Which biaxial strain in the (0001) plane brings the strain normal to the plane of La2AlFeO6 (R-3) to -0.528 %, give or take 0.070 %? Runs with PBEsol in VASP 6.6.1 settle it. The available runs cover -1, -0.5, +0.5 and +1 % and nothing in between.

We start at -0.5 % and obtain 0.347 %. It is known that a crystal that is stretched in a plane usually gets thinner across it. With the current value too high, the search moves to +1 % and obtains -0.757 %.

A straight line through the last two runs reaches the target at about +0.69 %. The nearest available setting is +0.5 %, which gives -0.389 %. None of the settings works. The target of -0.528 % lies between the values from +0.5 % and +1 %, adjacent settings that both fall outside the tolerance. Of these, +0.5 % is closer, with -0.389 %. Interpolating linearly, the target corresponds to about +0.69 %.